At what share of Ti replaced by Hf does the mean nearest-neighbour distance of Ti5Ta3Si8 (Pmm2) reach 2.644 Å, to within 0.005 Å? This is answered with a series of PET-OMat-S calculations in UPET. The workflow supports runs at the following settings only: 0, 20, 60, 80 and 100 %.

A first calculation at 0 % returns 2.596 Å. With the first run at the limit of the range giving too low a value, the remaining settings all lie on one side of it. Of these, 20 % is taken next. The result is 2.610 Å. A linear estimate from the last two results puts the target at roughly 69 %, so the next run is at 60 %. It gives 2.624 Å. The step was not large enough. Going on to 100 % gives 2.658 Å. A straight line through the last two runs reaches the target at about 84 %. The nearest available setting is 80 %, which gives 2.634 Å. Neither 80 % nor 100 % gives a result within the tolerance, although the target of 2.644 Å lies between their values and no setting exists between them. The best available is 80 % with 2.634 Å. By straight-line interpolation, the target would be reached at about 88 %.